Take CaS (rock salt). Which strain along [001] under uniaxial stress gives it a transverse strain of 0.287 %, to within 0.030 %? We'll find out by running PBEsol in VASP 6.6.1. We can't pick any setting we like. We can run at -2, -1, +1 and +2 %, and only there.

First run: +2 %. Result: -0.277 %. So far the value is too low. We know that a crystal that is stretched in one direction usually shrinks across it. So the next setting is -1 %. It gives 0.144 %.

The straight line through the last two results reaches the target near -2.0 %. So next is -2 %, the closest we have. That gives 0.292 %. Close enough to 0.287 %. We can stop.